Calculations with PBE in VASP are used to find the strain along [0001] under uniaxial stress at which HfMoN2 (P-6) has a volume per atom of 11.94 Å³. A deviation of up to 0.01 Å³ is accepted. A run can be set up at 0, +1, +2 and +3 %, but not at any other setting.

The first setting is +2 %, and it gives 11.87 Å³. The current result is too low, and stretching a crystal usually gives it more volume. The search therefore continues with +3 %, which gives 11.94 Å³. This is within the tolerance. The search is complete.